### Finding a crystal with a chosen density among crystals that contain caesium

I look for a density of 7.68 g/cm³, within 0.20 g/cm³, among 13 crystals that contain caesium. Each candidate is calculated separately with PET-OMat-S+D3(BJ) in UPET 0.3.1.

The mean atomic mass is known in advance for all candidates:

| candidate | structure | mean atomic mass (u) |
|---|---|---|
| Cs2BrCl | R-3m | 95.29 |
| Cs2LiSbCl6 | Fm-3m | 60.72 |
| CsPt2S3 | R-3m | 103.21 |
| CsPbBrCl2 | P4/mmm | 98.18 |
| CsCaBr3 | cubic perovskite | 82.54 |
| CsRbMgSe2 | P-4m2 | 80.12 |
| CsAu | CsCl type | 164.94 |
| CsPt2Se3 | R-3m | 126.66 |
| CsPt2Te3 | R-3m | 150.98 |
| CsSnI3 | cubic perovskite | 126.46 |
| Cs3Bi7Se12 | Cm | 127.69 |
| Cs2NaYCl6 | Fm-3m | 59.04 |
| Cs2SrZnBr6 | I4/m | 89.82 |

Earlier results for crystals that contain caesium show that those with a higher mean atomic mass mostly have a higher density. I use this to choose candidates. The first calculation, for Cs2BrCl, gives 3.50 g/cm³. That is below the target. Next is CsPt2Te3, with a higher mean atomic mass of 150.98 u. Result: 7.82 g/cm³. So this is the one, and I stop here.